# Solution: choosing among crystals that contain germanium by minimum direct gap

Problem: which of 10 crystals that contain germanium has a minimum direct gap of 0.5 eV, to within 0.1 eV? We calculate the minimum direct gap with LDA in CP2K 2026.2, one candidate at a time. Keep in mind that the geometries come from a PBE relaxation carried out beforehand.

For each candidate we already have the mean atomic mass, which is shown here.

| candidate | structure | mean atomic mass (u) |
|---|---|---|
| Zr2SiGeO8 | I-4 | 34.26 |
| LaYGeO4 | I4mm | 52.06 |
| Ge2SnN4 | Imma | 45.71 |
| Si11Ge | Pmm2 | 31.80 |
| Si5GeN8 | Pm | 23.22 |
| Al4SiGeS10 | Pmn2_1 | 33.08 |
| SiGe5N8 | F-43m | 35.95 |
| Mg2SiGeN4 | Pc | 25.67 |
| Si3Ge3N8 | Pm | 29.59 |
| Mg3CdGe4O8 | Pm | 37.74 |

For crystals that contain germanium, earlier results suggest a simple rule: a higher mean atomic mass usually means a smaller minimum direct gap. We let this rule steer the search.

Starting with Si3Ge3N8, we find a minimum direct gap of 3.3 eV. The value exceeds the target. Next is Ge2SnN4, with a higher mean atomic mass, namely 45.71 u. The calculation gives 0.6 eV. The answer is Ge2SnN4: its result, 0.6 eV, meets the target. In total, two runs were needed.